Finding the strain along [0001] under uniaxial stress at which Hf2NbN3 (P-3m1) reaches a target volume per atom

In this exercise, we look for the strain along [0001] under uniaxial stress at which Hf2NbN3 (P-3m1) has a volume per atom of 11.203 Å³, to within 0.009 Å³. The calculations use PBEsol in Quantum ESPRESSO. You can only run the calculation at the following settings: 0, +1.5, +3 and +4.5 %.

The first run, at 0 %, gives 11.079 Å³. At this point the result is too low, and stretching a crystal usually gives it more volume. The search therefore continues with +1.5 %, which yields 11.140 Å³. From a straight line through the last two points, the target should lie near +3.0 %. The closest setting we can use is +3 %, and there the result is 11.202 Å³. That meets the target of 11.203 Å³ within the tolerance, and the search ends.